Among 12 crystals of space group Amm2, one with a longitudinal speed of sound of 4.42 km/s ± 0.10 km/s is to be found. MACE-MPA-0 calculations in MACE 0.3.16 are made for one candidate at a time.

From earlier calculations, the following values of volume per atom are available for the candidates:

```
candidate,volume per atom (Å³)
In4Sb3P,33.62
Co3Pd2PtSi3,12.61
Mg3ZnTeS3,24.93
Zn3CdSeS3,22.49
TaNbN2,10.91
CoNi3Pd2,12.57
Al3NiCuRu,13.31
Al7Co4CuRh2,12.40
Be3CoO4,8.49
Mg5Al3,20.18
BaSrTa2O6,13.87
ScNbPb2O6,14.54
```

Previous calculations on crystals of space group Amm2 mostly show a lower longitudinal speed of sound for those with a larger volume per atom. The search was guided accordingly.

Al7Co4CuRh2 is calculated first, and its longitudinal speed of sound comes out as 6.75 km/s.

With the result above the target, Mg3ZnTeS3 is calculated next, as its volume per atom of 24.93 Å³ is larger. This yields 4.82 km/s.

The value lies above the target, and a candidate with a larger volume per atom is taken: In4Sb3P (33.62 Å³), which gives 3.59 km/s.

Search outcome: no match. According to the guiding rule and the values computed so far, the wanted crystal should have a volume per atom in the range 24.93 Å³ to 33.62 Å³. No candidate left untested falls within this range. The closest value, 4.82 km/s, was given by Mg3ZnTeS3.